Which pressure brings the density of Au (fcc) to 19.705 g/cm³, within 0.040 g/cm³, can be answered with EAM calculations in LAMMPS, and that is what was done here. Runs are only possible at 0, 2, 4 and 8 GPa, so the answer has to come from one of those settings.

The search begins at 0 GPa, which gives 19.263 g/cm³. The value so far is too low, and since pressure raises the density, the next setting to try is 4 GPa, which gives 19.703 g/cm³. The result is within the tolerance, which ends the search after two runs.